ZnCu2SnO4 (P4mm): finding the pressure that gives the wanted lattice parameter c

At what pressure does the lattice parameter c of ZnCu2SnO4 (P4mm) come to 6.9857 Å within 0.0300 Å? I determined this with PBE+D3(BJ) calculations in VASP. The available runs cover 0, 1, 2, 3 and 4 GPa and nothing in between.

Starting at 1 GPa, I obtain 7.1335 Å. With the value too high, I used what is known from physics: pressure usually shortens the lattice parameters. That pointed me to 2 GPa, and the run gave 6.9803 Å. That is close enough, so no further runs were needed. By interpolation between runs, the value would be exactly 6.9857 Å at about 1.96 GPa.